## AlCu (R-3m): reaching a target density of states near the Fermi level by varying the thickness of a film with (10-10) faces

Question: at which thickness of a film with (10-10) faces does the density of states near the Fermi level of AlCu (R-3m) reach 0.319 states/eV per atom, within 0.008 states/eV per atom? Calculations with PBE in GPAW answer it. Runs are available only at 4, 4.8, 5.6 and 6.4 Å.

Run 1 at 4 Å gives 0.475 states/eV per atom. The first run sat at an extreme setting and came out too high. That leaves settings on one side only. 4.8 Å is next. It gives 0.474 states/eV per atom. The last step went the right way, but not far enough. The next run is at 6.4 Å, further on. It gives 0.315 states/eV per atom. This is within the tolerance. The search ends.

Each run from the text above is listed here in the order it was done.

```
thickness (Å)	DOS within 0.2 eV of the Fermi level (states/eV per atom)
4	0.475
4.8	0.474
6.4	0.315
```